Finding the thickness of a film with (001) faces at which Pt (fcc) reaches a chosen mean nearest-neighbour distance

Calculations with PBEsol in VASP 6.6.1 are used to find out which thickness of a film with (001) faces brings the mean nearest-neighbour distance of Pt (fcc) to 2.7468 Å, to within 0.0020 Å. Only a fixed set of settings is available for the runs, namely 3.9, 7.8, 11.8 and 15.7 Å.

The search starts at 7.8 Å, where the result is 2.7281 Å. This is lower than the target. To see which direction helps, a second run is made at 11.8 Å, with a result of 2.7417 Å. The last step went the right way but not far enough, so the next run goes further, to 15.7 Å. This gives 2.7479 Å. This meets the target of 2.7468 Å within the tolerance, and the search ends.